Which of 12 crystals that contain indium has a band gap of 2.2 eV, within 0.2 eV? Each candidate is calculated in turn. The calculations use HSE06 in VASP. The geometries were not relaxed in these runs. They had been relaxed with PBE before.

For all candidates, the mean atomic mass is known in advance. The values follow.

```json
[
  {"candidate": "GaIn5P6 (Pm)", "mean atomic mass (u)": 69.1},
  {"candidate": "GaIn3P4 (P-43m)", "mean atomic mass (u)": 67.3},
  {"candidate": "GaIn2SbP2 (P3m1)", "mean atomic mass (u)": 80.5},
  {"candidate": "Rb2ScInF6 (Fm-3m)", "mean atomic mass (u)": 44.5},
  {"candidate": "ScAlIn2N4 (Cm)", "mean atomic mass (u)": 44.7},
  {"candidate": "GaIn2AsN2 (P3m1)", "mean atomic mass (u)": 67.0},
  {"candidate": "GaInBiP (P3m1)", "mean atomic mass (u)": 106.1},
  {"candidate": "ScInSi2O7 (C2)", "mean atomic mass (u)": 29.8},
  {"candidate": "ScAlIn2O4 (P-3m1)", "mean atomic mass (u)": 45.7},
  {"candidate": "Sc4AlInN6 (Cmmm)", "mean atomic mass (u)": 33.8},
  {"candidate": "ScAl2InN4 (Pm)", "mean atomic mass (u)": 33.7},
  {"candidate": "In4AsP3 (Amm2)", "mean atomic mass (u)": 78.4}
]
```

Earlier results cover crystals that contain indium. In them, a smaller band gap usually accompanies a higher mean atomic mass. That trend guides which candidate comes next.

The search starts with GaIn5P6. The result is 1.3 eV.

The value falls short. A lower mean atomic mass should help. GaIn2AsN2 has 67.0 u and gives 0.0 eV.

The value for GaIn2AsN2 lies further off than before. Other things besides the mean atomic mass matter. The search proceeds. To bring the result up, a crystal with a lower mean atomic mass is needed, and Rb2ScInF6, with a mean atomic mass of 44.5 u, gives 4.9 eV.

The result is too high. Next comes ScAlIn2O4, with a higher mean atomic mass of 45.7 u. Its value is 0.0 eV.

The result is too low. Next comes ScAlIn2N4, with a lower mean atomic mass of 44.7 u. Its value is 2.2 eV.

The target is met by ScAlIn2N4, with 2.2 eV. In all, five runs were made.